At which thickness of a film with (100) faces does TaW (Cmmm) have a mean nearest-neighbour distance of 2.7457 Å? A deviation of up to 0.0030 Å is accepted. The search uses PET-OMat-S calculations run in UPET 0.3.1. Calculations can be performed at 4.8, 8, 11.2 and 14.4 Å and at no other setting.

A first run at 11.2 Å gives 2.7280 Å. The value is too low. A single run cannot show the direction. So a second run is made at 4.8 Å, giving 2.6791 Å.

Turning around, the next run is at 14.4 Å. The result is 2.7438 Å. The target of 2.7457 Å is met within the tolerance. The search stops here.